The question is at which strain along [001] under uniaxial stress the mean nearest-neighbour distance of Ti2SiGe3 (C2) reaches 2.5883 Å, within 0.0020 Å. I answered it with r2SCAN calculations in VASP. I can only run the calculations at -1, -0.5, 0, +0.5 and +1 %, so the answer has to come from one of those settings.

I started at 0 % and got 2.5985 Å. So far the value is too high. We know that stretching a crystal usually moves its atoms apart, so the next setting I tried was −0.5 %. It gave 2.5888 Å. Since this is within the tolerance, I ended the search here.